### Locating a required Debye temperature among crystals that contain germanium

From a set of 15 crystals that contain germanium, a crystal with a Debye temperature of 414.8 K, within 5.0 K, is to be found. For this, Tersoff calculations in LAMMPS 22 Jul 2025 are carried out on one candidate after another.

The mean atomic mass is already known for each candidate and is listed in the following table.

```
candidate,structure,mean atomic mass (u)
Si5Ge3,P-43m,44.79
Si9Ge5,R3m,43.99
Si9Ge,Cm,32.54
SiGe11,Cm,68.92
Si3Ge,P-4m2,39.22
SiGe3,P-4m2,61.49
SiGe,Imm2,50.36
Si7Ge5,Cm,46.65
Si7Ge3,R3m,41.45
SiGe,P-3m1,50.36
SiGe,Pmma,50.36
Si13Ge,Cm,31.27
Si9Ge5,Cm,43.99
Si5Ge9,R3m,56.72
Si5Ge7,Cm,54.07
```

The choice of the next candidate is guided by earlier results for crystals that contain germanium, in which a higher mean atomic mass is mostly accompanied by a lower Debye temperature.

The search starts with Si7Ge3, for which the calculation gives 484.8 K. As the value is too high, a candidate with a higher mean atomic mass is selected, namely Si5Ge9, with 56.72 u. Its result is 427.3 K. Joining the last two results by a straight line places the target near a mean atomic mass of 60.04 u. Among the candidates left, SiGe3 (61.49 u) is the closest, and its calculation yields 412.9 K. This satisfies the tolerance, so the crystal is the one sought. The search required three runs in total.